**Crystals that contain gallium: selection by minimum direct gap**

Task: find which of 8 crystals that contain gallium has a minimum direct gap of 4.37 eV, within 0.10 eV. The minimum direct gap is calculated for one candidate at a time with r2SCAN0 in VASP.

Table of mean nearest-neighbour distances for all candidates, taken from earlier calculations:

| candidate | structure | mean nearest-neighbour distance (Å) |
|---|---|---|
| AgGaS2 | P-4m2 | 2.3528 |
| GaAgTe2 | P-4m2 | 2.6729 |
| GaP | zinc blende | 2.3495 |
| GaAgSe2 | P-4m2 | 2.4749 |
| YGaN2 | R-3m | 2.2420 |
| GaSb | zinc blende | 2.6373 |
| Mg2GaIn3O8 | R-3m | 2.0308 |
| Mg2Al3GaO8 | R-3m | 1.9146 |

Among crystals that contain gallium, a larger mean nearest-neighbour distance has mostly gone with a smaller minimum direct gap in earlier results, and the search uses this to choose the next candidate. The first candidate is GaAgSe2. Its minimum direct gap comes out as 1.93 eV. Too low. Moving to a smaller mean nearest-neighbour distance, YGaN2 (2.2420 Å) is calculated and yields 4.30 eV. The value agrees with 4.37 eV within tolerance, which identifies this crystal as the one being searched for.